Picking out one of the crystals that contain nitrogen by its band gap

The question is which of 12 crystals that contain nitrogen has a band gap of 1.931 eV, within 0.100 eV. We calculate the band gap with LDA in SIESTA 5.4.2, one candidate at a time. Before these calculations, the crystal structures had already been relaxed with HSE06.

We start with the mean atomic mass, which is known for all of them.

```
candidate,structure,mean atomic mass (u)
Sc3Ga5N8,I-4m2,37
Na4P3C4N,Pmm2,21
MgAlNO,Pmc2_1,20
ScGa3N4,P-43m,39
Si3Ge3N8,R3,30
ScInN2,P-6m2,47
TaNO,P2_1/c,70
CuCSN,P6_3mc,30
Sc3GaN4,P-43m,33
ZnAlNO,Pmc2_1,31
Si3N4,P31c,20
ScAlN2,P4/mmm,25
```

So for crystals that contain nitrogen, the earlier results suggest a rule: when the mean atomic mass is higher, the band gap is mostly smaller. We use that to pick candidates. For the first run we take ScAlN2 and get 0.557 eV. The value is below the target, so we move to MgAlNO, with its lower mean atomic mass of 20 u. It gives 2.925 eV. If we draw a straight line through the last two points, the target sits at a mean atomic mass near 22 u. The closest remaining candidate is Na4P3C4N, at 21 u, which gives 1.883 eV. That meets the target of 1.931 eV within the tolerance, so this crystal is the answer. The search took three runs.